The task is to find, among 11 films that contain indium, a crystal whose band gap is 0.4 eV within 0.1 eV. Each candidate is calculated in turn with PBEsol, using the unnamed plane-wave code.

Earlier calculations have provided the mean nearest-neighbour distance for every candidate. These are collected in the following table.

```
candidate        crystal structure    film  mean nearest-neighbour distance (Å)
InHgPSe(11-20)                 R3m  12.6 Å                                2.518
InSe(010)                     Pnnm  16.6 Å                                2.687
ScInN2(010)                     Cm   7.1 Å                                2.052
In5AsP3N(010)                 Imm2   4.1 Å                                2.380
In5Sn(10-10)                   R32   9.9 Å                                3.125
GaInSb2(100)                Pmn2_1   8.9 Å                                2.686
InCuO2(11-20)                 P3m1   3.4 Å                                1.942
GaIn3N4(11-20)                 R3m   3.4 Å                                1.966
AlGaIn3As5(010)                 Cm   6.3 Å                                2.510
In5Ag2(001)                   C2/m  14.2 Å                                2.919
InPt3(311)              Cu3Au type   7.2 Å                                2.702
```

Earlier results for films that contain indium show that those with a larger mean nearest-neighbour distance mostly have a smaller band gap. We use this to guide the choice. The first candidate is InCuO2(11-20), whose band gap comes out at 0.9 eV. To bring the value down, we move to In5AsP3N(010), whose mean nearest-neighbour distance of 2.380 Å is larger. Its result is 0.5 eV. That matches the target of 0.4 eV, so this crystal is the one sought.